The task is to pick from 12 crystals that contain strontium one whose effective electron mass is 0.20 mₑ, to within 0.02 mₑ. I run PBE calculations in VASP for one candidate after another. Before these calculations, I relaxed the crystal structures with PBEsol. I start from the minimum direct gaps found in earlier calculations, listed here for each candidate.

| candidate | structure | minimum direct gap (eV) |
|---|---|---|
| Sr2HfSnO6 | I4/m | 4.3 |
| SrCaSn2O6 | P4/mmm | 2.5 |
| BaSrTi2O6 | Pm | 2.2 |
| SrZrO3 | Pnma | 3.8 |
| Sr2ZrPbO6 | Fm-3m | 2.9 |
| SrHf2PbO6 | Fm-3m | 3.2 |
| BaSrHf2O6 | Fm-3m | 3.7 |
| BaSrZr2O6 | P4/mmm | 3.5 |
| Sr3Nb2O8 | R-3m | 4.4 |
| Sr2ZrPbO6 | Pmm2 | 1.5 |
| Sr2ZrHfO6 | Pmm2 | 3.9 |
| Sr4Sb2O | I4/mmm | 1.0 |

Earlier results for crystals that contain strontium show that those with a larger minimum direct gap mostly have a larger effective electron mass. I use this to choose the next candidate. For Sr2ZrPbO6 (Fm-3m), my first candidate, I obtain 0.38 mₑ. The value is too high, so the next candidate is Sr2ZrPbO6 (Pmm2), with a smaller minimum direct gap of 1.5 eV. It yields 0.30 mₑ. Too high. I move to a smaller minimum direct gap and choose Sr4Sb2O (1.0 eV), which gives 0.21 mₑ. The result is within the tolerance, so this is the crystal I wanted.